Let's find, for NaLaTi2O6 (Amm2), the biaxial strain in the (010) plane at which the density is 5.003 g/cm³, allowing 0.020 g/cm³ either way. The calculations are done with PBEsol in VASP. Before guessing, remember that the setting can only be -2.4, -1.2, 0, +1.2 and +2.4 %, because those are the runs we are able to do.

Starting with −2.4 %, the result is 5.237 g/cm³. So far the result is too high. We know that stretching a crystal usually lowers its density. That points us to 0 %, which comes out at 5.081 g/cm³. A linear estimate from the last two runs points to about +1.2 %. Taking the nearest available setting, +1.2 %, we get 5.006 g/cm³. That is within the tolerance, so we stop.

Below is every run from the steps above, kept in the order they happened.

```json
[
  {"strain (%)": -2.4, "density (g/cm³)": 5.237},
  {"strain (%)": 0, "density (g/cm³)": 5.081},
  {"strain (%)": 1.2, "density (g/cm³)": 5.006}
]
```